The question addressed here is at which biaxial strain in the (001) plane the density of Ti2SnPb3O9 (Cm) reaches 7.435 g/cm³, within 0.010 g/cm³. It is answered by MACE-MPA-0 calculations in MACE 0.3.16. Runs can be performed at -0.75, 0, +0.75 and +1.5 % and at no other settings.

At 0 %, the first calculation yields 7.355 g/cm³.

The current value is too low. It is known that stretching a crystal usually lowers its density. The search therefore moves to -0.75 %, which yields 7.428 g/cm³. With this result inside the tolerance, the search ends.